The task: among 11 crystals of three elements, find a crystal with a minimum direct gap of 5.543 eV, within 0.200 eV. GPAW with MS2 calculates one candidate after another.

Earlier calculations provide the following values of the formation energy for the candidates.

| candidate | structure | formation energy (eV/atom) |
|---|---|---|
| Na3Cl2F | I4/mmm | -2.108 |
| TiRhAs | half-Heusler | -0.903 |
| InHF2 | P4/mmm | -1.524 |
| TaTlPt | half-Heusler | -0.109 |
| Ga2CS | R3m | -0.023 |
| Al3As2P | P3m1 | -0.647 |
| SnSiO4 | Cmmm | -2.073 |
| Na3LiBr4 | P-43m | -1.655 |
| Cd2TeSe | R3m | -0.474 |
| Cs2SiF6 | Fm-3m | -3.070 |
| RbClO3 | R3m | -0.667 |

To choose among the candidates, the search uses what earlier results show for crystals of three elements, namely that a higher formation energy mostly comes with a smaller minimum direct gap.

We begin with Al3As2P and obtain 2.838 eV. This is too low, so the next candidate has a lower formation energy: Na3LiBr4, with -1.655 eV/atom. It gives 4.967 eV. From a straight line through the last two results, the target corresponds to a formation energy of about -1.928 eV/atom. Of the crystals left, SnSiO4 (-2.073 eV/atom) fits best and returns 2.676 eV. SnSiO4 does not follow the rule of thumb: its result lies further from the target, so more than the formation energy matters. A lower formation energy should raise the value, so we try Cs2SiF6 (-3.070 eV/atom) and find 7.745 eV. Too high, so we pick a crystal with a higher formation energy, namely Na3Cl2F at -2.108 eV/atom. It yields 5.594 eV. This value meets the target of 5.543 eV, so the search has found its crystal.